The question for this entry: at which pressure does the volume per atom of Sr2ZrTiO6 (I4/m) reach 12.69 Å³, within 0.02 Å³? We answer it with PBEsol calculations in VASP. The setup allows runs at 0, 1.5, 3 and 6 GPa and at nothing in between.

We start at 0 GPa and get 12.76 Å³.

The current result is too high. It helps to recall that pressure lowers the volume per atom. Following that, we moved to 1.5 GPa, with a result of 12.65 Å³. The search ends without a match. The target of 12.69 Å³ lies between the results for 0 GPa and 1.5 GPa, which are neighbouring settings, but neither result is within the tolerance. The closer one is 1.5 GPa, with 12.65 Å³. A straight line between the two results reaches the target at about 1.0 GPa.